We look for the strain along [11-20] under uniaxial stress that brings the mean nearest-neighbour distance of MgTe (wurtzite) to 2.8100 Å within 0.0009 Å, using LAK in VASP 6.6.1. Runs are possible at -3, -2, -1 and 0 %, and at no other setting.

The first run, at 0 %, gives 2.8226 Å. We know that stretching a crystal usually moves its atoms apart. With the current value too high, this points to -1 %, which yields 2.8165 Å. A linear estimate puts the target at about -2.1 %. The closest available setting is -2 %, which yields 2.8106 Å. We accept this result, since it falls within the tolerance around the target 2.8100 Å. The search ends after three runs.